The task is to find the biaxial strain in the (010) plane that brings the density of Nb2O5 (C2/m) to 4.38 g/cm³, within 0.01 g/cm³. Each run is a calculation with r2SCAN in VASP. The choice of setting is limited. A run can be made at -2, -1, 0, +1 and +2 % only.

The first setting is 0 %. It gives 4.50 g/cm³. The current value is too high. We recall that stretching a crystal usually lowers its density. This points to +1 % as the next setting, and the calculation gives 4.44 g/cm³. A linear estimate from the last two results points to about +2.0 %. We take the closest setting, +2 %, and obtain 4.39 g/cm³. That value falls within the tolerance, and the search stops here.

For reference, the runs are listed below in the order in which they were made.

| strain (%) | density (g/cm³) |
|---|---|
| 0 | 4.50 |
| 1 | 4.44 |
| 2 | 4.39 |